The task is to find, among 9 films with (11-20) faces that contain sulfur, a crystal whose ionisation energy is 5.92 eV to within 0.06 eV. The ionisation energy is computed with WC in GPAW, one crystal after another. Keep in mind that the geometries come from a PBE relaxation carried out beforehand.

The table below lists the band gap for each candidate, taken from earlier calculations.

| candidate | crystal structure | film | band gap (eV) |
|---|---|---|---|
| SnPb2SeS2(11-20) | P3m1 | 8.5 Å | 1.0 |
| KBiS2(11-20) | R-3m | 4.2 Å | 2.2 |
| GaAuTeS(11-20) | R3m | 8.5 Å | 1.1 |
| Pb2TeS(11-20) | R-3m | 8.9 Å | 1.2 |
| Zn2SeS(11-20) | R3m | 5.9 Å | 2.2 |
| ZnS(11-20) | wurtzite | 7.7 Å | 2.6 |
| In2CS(11-20) | R3m | 11.5 Å | 0.3 |
| Cd2SeS(11-20) | R3m | 8.6 Å | 1.4 |
| Cd2HgSeS2(11-20) | P3m1 | 8.6 Å | 1.2 |

For films with (11-20) faces that contain sulfur, earlier results suggest a simple rule: a larger band gap usually means a higher ionisation energy. We let this rule steer the search.

The first calculation, for In2CS(11-20), gives 4.73 eV. With the value too low, the next choice is Cd2SeS(11-20), which has a larger band gap of 1.4 eV and gives 5.88 eV. That makes it the crystal we set out to find.